Which of 10 crystals that contain aluminium has a band gap of 1.49 eV, within 0.20 eV? We calculate the band gap one candidate at a time with revPBE in FLEUR. Before these calculations, the crystal structures were relaxed with PBE.

For guidance, the known mean atomic mass of every candidate is listed here.

```
candidate    structure  mean atomic mass (u)
Al2AsP             R3m                  40.0
ScAl2InN4         P2/m                  33.7
MnAlRu6         P4/mmm                  86.0
Mn4AlGaB4         C2/m                  36.0
Al6Co3AgPt2      P-3m1                  69.7
ScAlAg2        Heusler                  71.9
LaYAl2O6         P-3m1                  37.8
LaYAl2O6           R32                  37.8
La2Al8Ni        P4/mmm                  50.2
MgZrAl2O6          R32                  26.5
```

Guiding the search is a trend seen earlier in crystals that contain aluminium, whose members with a higher mean atomic mass mostly show a smaller band gap. Starting from MgZrAl2O6, the calculated band gap is 3.78 eV. Too high. Moving to a higher mean atomic mass, we try La2Al8Ni (50.2 u) and get 0.00 eV. The linear estimate from the last two results is a mean atomic mass of about 40.9 u. Al2AsP, with 40.0 u, is nearest among those left and gives 1.47 eV. That matches the target of 1.49 eV, and the search among crystals stops here.